Runs with r2SCAN in VASP are used to find the pressure at which Na3Sb (P6_3/mmc) reaches a minimum direct gap of 1.00 eV. A deviation of up to 0.01 eV is accepted. Calculations are available only at 0, 0.5, 1 and 1.5 GPa.

At 1.5 GPa, the first run gives 1.18 eV. The first run used an extreme setting. Its value was too high. Only settings on one side remain. The next run uses 0.5 GPa. It gives 1.06 eV. The straight line through the last two points gives 0.00 GPa. The nearest possible setting is 0 GPa. There the value is 1.00 eV. The tolerance is met. The search took three runs in total.